Screening crystals that contain antimony by band gap

We search among 9 crystals that contain antimony for one with a band gap of 0.40 eV within 0.03 eV, computing one candidate after the other with PBE in FLEUR. We take the crystal structures from an earlier relaxation with PBEsol.

The mean atomic mass is known beforehand for every candidate, as the table shows.

```
candidate          mean atomic mass (u)
GaBSbAs (R3m)                      69.3
AlSbN2 (Pmc2_1)                    44.2
SnSb (I-4m2)                      120.2
GaInSbP (Pmm2)                     84.3
BaFe4Sb12 (Im-3)                  107.2
GeBiSbSe4 (I-4m2)                 102.8
K2NbSbO6 (P4/mmm)                  38.9
SrZrZn4Sb4 (P2/m)                  92.7
Mg3SbP (P3m1)                      45.1
```

For crystals that contain antimony, earlier results link a higher mean atomic mass mostly to a smaller band gap. We pick candidates with this in mind.

We start with GaBSbAs, which gives 0.66 eV.

The result exceeds the target. Next comes SrZrZn4Sb4, whose mean atomic mass is higher at 92.7 u, and it yields 0.00 eV.

Fitting a straight line to the last two results places the target at a mean atomic mass of about 78.5 u. GaInSbP, at 84.3 u, is the closest of those left, and its result is 0.00 eV.

We now compare the remaining candidates with the range that the search rule and the results define: a mean atomic mass between 69.3 u and 84.3 u. None of them lies inside it, and the search closes here. The nearest value so far is 0.66 eV, for GaBSbAs.